### Choice of the biaxial strain in the (0001) plane for a prescribed maximum zone-centre phonon frequency without LO shift of MgGeN2 (R3m)

For MgGeN2 (R3m), the biaxial strain in the (0001) plane required for a maximum zone-centre phonon frequency without LO shift of 796.4 cm⁻¹ within 2.0 cm⁻¹ is located by successive PET-OMAD-S runs in UPET. Calculations are available only at the following settings: -2, -1, 0, +1 and +2 %.

The first run, at 0 %, gives 810.9 cm⁻¹. Too high. To determine the trend, a second run is made at -1 %, yielding 820.3 cm⁻¹. The linear estimate is +1.5 %. The nearest setting, +2 %, is calculated next and gives 795.2 cm⁻¹. With this result inside the tolerance, the search concludes after three runs.